# Crystals that contain aluminium: locating a crystal by its Young's modulus

Target: Young's modulus equal to 251.3 GPa within 9.0 GPa, among 12 crystals that contain aluminium. Method PET-MAD-S 1.6, code UPET, one candidate per run. Earlier calculations give the following volumes per atom for the candidates:

```
candidate,volume per atom (Å³)
TiAlN2 (R3m),11.28
ZrAlAu (Imma),17.92
AlAs (wurtzite),22.95
AlGa2AsN2 (P3m1),14.14
AlGa7Sb8 (Pmm2),28.99
Al4CuW (Cmme),16.11
AlB4P5 (R3m),13.12
Ti3Ta3Al2C4 (P-3m1),12.94
Al8Cu3Ru (C222),14.86
Al3Mo2 (I4/mmm),15.38
Al2PN (R3m),14.89
Sc4AlN5 (I4/m),10.73
```

In crystals that contain aluminium, the volume per atom and Young's modulus have mostly moved in opposite directions in earlier results: a larger volume per atom, a lower Young's modulus. That is used to pick the next candidate.

The calculated Young's modulus of Al8Cu3Ru, the first candidate, is 68.3 GPa. The result is too low. Sc4AlN5, whose volume per atom is 10.73 Å³ and so smaller, gives 393.4 GPa. Linear estimate from the last two points: volume per atom about 12.54 Å³. Nearest candidate left: Ti3Ta3Al2C4 at 12.94 Å³. Result: 296.9 GPa. A straight line through the last two results puts the target at a volume per atom of about 13.98 Å³. The closest remaining candidate is AlGa2AsN2 (14.14 Å³), which gives 148.3 GPa. A linear estimate through the last two runs gives about 13.31 Å³ in volume per atom. The closest candidate not yet run is AlB4P5, at 13.12 Å³. It gives 256.2 GPa. AlB4P5 meets the target with 256.2 GPa, after five runs.